### Adjusting the pressure to reach a required lattice parameter a of V5CN4 (R-3m)

For V5CN4 (R-3m), the pressure is sought at which the lattice parameter a comes to 2.8782 Å (within 0.0010 Å). Calculations with PBEsol in the unnamed plane-wave code were used for this. It should be kept in mind that calculations are possible at 0, 3, 6 and 9 GPa and at no other settings.

The first run, at 0 GPa, gives 2.8866 Å. The value so far is too high. Since pressure usually shortens the lattice parameters, the next run uses 3 GPa, which gives 2.8782 Å. That lies within the tolerance, and no further runs were needed.